The search covers 12 crystals of space group I-42m, looking for one with a formation energy of -2.1104 eV/atom, within 0.1000 eV/atom. Each candidate is calculated separately with PBEsol in VASP.

The table shows the mean nearest-neighbour distance for every candidate, taken from earlier calculations.

| candidate | mean nearest-neighbour distance (Å) |
|---|---|
| LiLaSn2O6 | 2.13 |
| Al3GaS4 | 2.43 |
| CdAg2SnS4 | 2.46 |
| AlNi2AgTe4 | 2.51 |
| ZrAl2PbO6 | 1.99 |
| V2FeCoNi6Pd6 | 2.56 |
| Ga4GeSb2Te | 2.53 |
| Cs6ZnCdCl10 | 2.83 |
| Ag3PTe4 | 2.60 |
| GaCu2AgTe4 | 2.56 |
| SrEuTi2O6 | 2.07 |
| BaHfAl2O6 | 2.02 |

Within crystals of space group I-42m, earlier results link a larger mean nearest-neighbour distance to a higher formation energy in most cases. That link steers the choice.

For Ag3PTe4, the first candidate, the result is 0.0736 eV/atom.

That is too high, so the next candidate should have a smaller mean nearest-neighbour distance: LiLaSn2O6, at 2.13 Å. It gives -2.1762 eV/atom.

That is close enough to the target to end the search, after two runs, with this crystal.